# A target elastic constant C11 among crystals that contain lithium

One of 14 crystals that contain lithium is to be found whose elastic constant C11 is 95 GPa, to within 9 GPa. MACE-MPA-0 calculations in MACE 0.3.16 treat one candidate at a time. Table: mean nearest-neighbour distance for each candidate, from earlier calculations.

\begin{tabular}{lr}
\hline
candidate & mean nearest-neighbour distance (Å) \\
\hline
LiAg3O2 (R-3m) & 1.96 \\
LiTa2AgSe6 (R3) & 2.53 \\
LiCu (CsCl type) & 2.56 \\
Li2NbSbO6 (R-3) & 2.00 \\
LiLaAu4Ge4 (P4mm) & 2.69 \\
Li2ZrWO6 (R3) & 1.98 \\
Li2LuMg (Heusler) & 3.07 \\
RbLiSO4 (P6\_3) & 1.78 \\
LiAgO (R3m) & 2.13 \\
LiAgBrCl (P4/mmm) & 2.81 \\
Li2Ta2PbO7 (I4/mmm) & 2.06 \\
LiHf2BiO6 (R3) & 2.10 \\
Li2LaCd (Heusler) & 3.12 \\
LiTaO3 (R3c) & 1.95 \\
\hline
\end{tabular}

The choice uses a trend from earlier results for crystals that contain lithium: where the mean nearest-neighbour distance is larger, the elastic constant C11 is mostly lower. The first candidate is LiTaO3. Its elastic constant C11 comes out as 218 GPa. To lower the result, the next crystal has a larger mean nearest-neighbour distance: LiCu, 2.56 Å, giving 36 GPa. The value falls short of the target, so the choice moves to a smaller mean nearest-neighbour distance. LiAgO (2.13 Å) gives 87 GPa. This is the crystal sought, and the search stops here after three runs.